On the biaxial strain in the (110) plane required for a given in-plane stress of TiNiSi2 (P4/mmm)

The aim is to find the biaxial strain in the (110) plane at which the in-plane stress of TiNiSi2 (P4/mmm) equals 2.42 GPa, within a tolerance of 0.50 GPa. The calculations use PBEsol in VASP 6.6.1. The set of settings at which calculations were possible is limited to -1.5, -0.75, +0.75 and +1.5 %.

The starting point is -0.75 %, for which the calculation returns -2.48 GPa. The search has so far produced a value that is too low. As more stretching needs more tensile stress, the next run is made at +1.5 %, which returns 4.65 GPa. On a linear estimate from the last two points, the target should be reached at roughly +0.80 %. At +0.75 %, the nearest setting available, the calculation gives 2.38 GPa. This lies within the tolerance around the target of 2.42 GPa, and the search ends after three runs.

The runs described above are collected in the following table, in the order in which they were carried out.

```
strain (%)  in-plane stress (GPa)
-0.75                       -2.48
1.5                          4.65
0.75                         2.38
```